Among 13 crystals of space group Imm2, one with an effective electron mass of 0.354 mₑ is sought, within 0.030 mₑ. The candidates are calculated one by one with PBEsol in ABINIT. The table below lists the band gap of each candidate. These values come from earlier calculations.

```
candidate   band gap (eV)
Al5SbAs2P2            0.9
YScInN3               1.1
NaLi2N3O6             2.1
SiGeSn2O8             1.6
HfTiPb2O6             2.4
BaSrZr2O6             3.5
SiSnC2O8              2.2
Si4SnC5               0.8
Ga5SbAs2P2            0.4
HfSiGeSnO8            2.3
LaLuAl2O6             4.4
AlGaInAs3             0.4
Al2InP2N              0.8
```

Among crystals of space group Imm2, a larger band gap usually goes with a larger effective electron mass. The search uses this to pick the next candidate.

The first candidate is AlGaInAs3. Its effective electron mass comes out as 0.036 mₑ. The result is below the target. The next candidate should have a larger band gap. That is Si4SnC5, at 0.8 eV, which gives 0.291 mₑ. By a straight line through the last two results, the target lies near a band gap of 0.9 eV. The next candidate is Al5SbAs2P2, with 0.9 eV. It gives 0.351 mₑ. This matches the target of 0.354 mₑ within the tolerance. The search ends with this crystal.